Looking through crystals that contain oxygen for a suitable mean nearest-neighbour distance

The task is to find which of 11 crystals that contain oxygen comes to a mean nearest-neighbour distance of 1.99 Å, allowing 0.02 Å. The candidates are calculated with SevenNet-l3i5 in SevenNet 0.13.0, one at a time.

For every candidate, the mean atomic mass is already available, as shown below.

| candidate | mean atomic mass (u) |
|---|---|
| AlFeBi2O6 (R-3) | 60 |
| RuGeO4 (Cmmm) | 40 |
| Rb3NaO12 (I-42m) | 29 |
| SrSnO3 (Pnma) | 51 |
| Zr2GeO6 (Immm) | 39 |
| LaTiAl2O6 (P4/mmm) | 34 |
| MgScZnAl3O8 (R3m) | 25 |
| MnZnTeO (P3m1) | 66 |
| ZrPb4O6 (R-3c) | 92 |
| InHO2 (Pnnm) | 37 |
| TaRuPb2O6 (P4/mmm) | 79 |

Earlier results for crystals that contain oxygen show that those with a higher mean atomic mass mostly also have a larger mean nearest-neighbour distance. This was used to guide the choice of candidates. TaRuPb2O6 is calculated first, with a result of 2.15 Å. Since the result is above the target, a crystal with a lower mean atomic mass is chosen next. This is MnZnTeO, whose mean atomic mass is 66 u, and it gives 2.21 Å. Here the rule of thumb fails, because the result for MnZnTeO moved away from the target. The mean atomic mass alone does not decide the outcome, so the search continues. Since the result is above the target, a crystal with a lower mean atomic mass is chosen next. This is SrSnO3, whose mean atomic mass is 51 u, and it gives 2.18 Å. The value is too high. The next choice is therefore LaTiAl2O6, which has a lower mean atomic mass of 34 u, and its result is 1.99 Å. This result is close enough to the target of 1.99 Å, so the search ends with this crystal after four runs.